For NbReSi4 (C2/m), the thickness of a film with (100) faces was varied to bring the density of states near the Fermi level to 0.60 states/eV per atom, within 0.03 states/eV per atom. Each run was a PBE calculation in VASP 6.6.1. The only settings at which runs could be carried out were 4, 7.9, 11.9 and 15.8 Å.

I started at 4 Å, which gave 1.00 states/eV per atom.

Since the first run had been at the end of the available settings and its value was too high, the remaining candidates all lay on one side. Running 7.9 Å next gave 0.58 states/eV per atom. This result was close enough to the target of 0.60 states/eV per atom, and the search was stopped after two runs.